Our question concerns NiPd (R-3m): which biaxial strain in the (0001) plane yields a volume per atom of 13.08 Å³ within 0.02 Å³? We proceed by running MEAM calculations in LAMMPS. Since calculations could be done at -0.75, 0, +0.75 and +1.5 % only, the question must be answered among these values.

A first calculation at +0.75 % yields 13.30 Å³. Because stretching a crystal usually gives it more volume and the current value is too high, the search moves to 0 %. The result there is 13.19 Å³.

A linear estimate based on the last two results gives about -0.75 %. The closest setting available is -0.75 %, and there the result is 13.07 Å³. We have thus reached 13.08 Å³ within the tolerance, and the search finishes here.